# Finding the biaxial strain in the plane normal to [111] that gives NaF (rock salt) a chosen band gap

The aim is to find the biaxial strain in the plane normal to [111] at which the band gap of NaF (rock salt) reaches 6.20 eV, within 0.01 eV. Calculations with PBE in the unnamed code answer this. The search is restricted to -2.08, -1.67, -1.25, -0.83, -0.42, 0, +0.42, +0.83, +1.67, +2.08 and +2.5 %, since runs are possible at these settings alone.

The first run, at 0 %, gives 6.09 eV. This value is too low. A single run does not show which way to go, so a second run is made at +2.5 %. It gives 5.85 eV. Drawing a straight line through the last two points places the target near -1.15 %. At -1.25 %, the nearest setting, the result is 6.15 eV. The target has not yet been reached in this direction. Continuing to -1.67 % gives 6.18 eV. A linear estimate puts the target at roughly -1.95 %. The nearest setting, -2.08 %, gives 6.20 eV. This value is within the tolerance. The search ends after five runs.